# Setting share of Ge replaced by Si so that TiVGe2 (Pmm2) has the wanted density

Question: at which share of Ge replaced by Si does the density of TiVGe2 (Pmm2) reach 6.36 g/cm³, within 0.10 g/cm³? Answered with PBEsol calculations in VASP. Only the settings 0, 25, 50, 75 and 100 % are open for runs.

The first run, at 75 %, gives 5.27 g/cm³. This is too low, but one point gives no direction. Trying 25 %, which gives 6.33 g/cm³. That lies close enough to the target of 6.36 g/cm³, and the search stops here after two runs.